Among 12 films that contain nitrogen, I searched for one whose band gap is 2.15 eV to within 0.07 eV. Each candidate was calculated separately with PBE in SIESTA 5.4.2. The mean nearest-neighbour distance of each candidate is known from earlier calculations and is listed below.

```
candidate        crystal structure                    film  mean nearest-neighbour distance (Å)
TiN(001)                 rock salt                  10.6 Å                                2.085
ScInN2(010)                   Pmmn                   9.1 Å                                2.258
BN(110)                zinc blende                   6.4 Å                                1.521
HfTiN(100)                    Cmmm                   7.0 Å                                2.125
InN(11-20)                       –  7 Å, In at the surface                                2.141
YInN2(110)                  P4/mmm                   9.5 Å                                2.354
Hf2TiCN2(10-10)              P-3m1                  11.0 Å                                2.122
AlN(110)                 rock salt                   5.7 Å                                1.924
Zr3N2(0001)                   R-3c                   5.2 Å                                2.115
La2Si3N4O3(100)            P-42_1m                   7.8 Å                                1.772
InAlN2(010)                 Pna2_1                  10.0 Å                                1.940
Y2ScAlN4(11-20)                  –  8 Å, Al at the surface                                2.020
```

For films that contain nitrogen, earlier results show that a larger mean nearest-neighbour distance mostly goes with a smaller band gap, and I choose the next candidate on that basis.

I started with La2Si3N4O3(100) and obtained 1.81 eV. The result is below the target. Next came BN(110), with a smaller mean nearest-neighbour distance of 1.521 Å, which gave 2.20 eV. This is the crystal the search was meant to find, and no further candidates need checking.